We seek the biaxial strain in the (100) plane at which Ni2PdPtSi4 (Pm) has a volume per atom of 13.764 Å³, within 0.020 Å³. The calculations use CHGNet 0.3.0 in the chgnet package. The search is limited to the settings -2, -1, 0, +1 and +2 %.

The search begins at 0 %. This gives 13.663 Å³. The value so far is too low. We know that stretching a crystal usually gives it more volume. The next setting is therefore +1 %. It gives 13.765 Å³. The target of 13.764 Å³ is met within the tolerance. The search stops here.